Aim: the share of S replaced by Se that brings the refractive index of NbCu3S4 (P-43m) to 2.68, within 0.01. Method: PBEsol in VASP. My calculations are restricted to the settings 0, 25, 50, 75 and 100 %, so I cannot evaluate any value in between.

My first calculation is at 100 %, with a result of 2.80. I began at the extreme setting of the range. That result was above the target, which leaves only the settings on one side. With 50 % I get 2.70. I continue further in the same direction, to 25 %. The result is 2.65. The search ends without a match. Neighbouring settings 25 % and 50 % bracket the target of 2.68, yet both results stay outside the tolerance. I record 50 % as the closest, with 2.70, and note that linear interpolation puts the target at about 40 %.